# Finding the share of Ca replaced by Cd that gives CaF2 (fluorite) the wanted lattice parameter a

Question: at which share of Ca replaced by Cd does CaF2 (fluorite) reach a lattice parameter a of 5.429 Å, to within 0.002 Å? The answer comes from r2SCAN calculations run in VASP 6.6.1. Keep in mind that results exist only at 0, 25, 50, 75 and 100 %.

The first run, at 0 %, gives 5.451 Å. An extreme setting was tried first. The value there is too high. Only one direction is left open. Setting 50 % is run next. It yields 5.429 Å. This lands within the tolerance around the target of 5.429 Å, so no further runs are needed.